Task: among 13 crystals that contain aluminium, find one with an effective electron mass of 0.52 mₑ, within 0.02 mₑ. Each candidate is calculated separately with PBE in VASP.

From earlier calculations, the band gap is already known for each candidate:

```
candidate,structure,band gap (eV)
YAlO3,R3,4.223
Al2GaSb3,I-4m2,0.580
Al5SbAs3P3,Cm,0.394
SrZrAl2O6,R32,3.490
InAlN2,Pna2_1,1.516
Sc4Al2GaN7,I4mm,0.308
Al2GaIn3N6,P3m1,0.354
Al2PN,Pmc2_1,0.564
Al2Ga3SbAs4,Imm2,0.371
Al3Ga2As3P2,Cm,1.441
Lu2AlGa2N5,I4mm,0.637
Al2Ga3InN6,P-4m2,1.373
AlBiO3,R3m,2.536
```

In earlier results for crystals that contain aluminium, crystals with a larger band gap mostly show a larger effective electron mass. That is the rule used here to select candidates. We start with Al2Ga3InN6. Its effective electron mass comes out as 0.19 mₑ. With the value below the target, AlBiO3 is chosen for its larger band gap of 2.536 eV. It yields 0.33 mₑ. Next, a linear estimate from the last two results gives a band gap of about 4.114 eV, so YAlO3 (4.223 eV) is calculated. It gives 0.53 mₑ. The search among the candidates therefore ends with this crystal, whose result lies within the tolerance.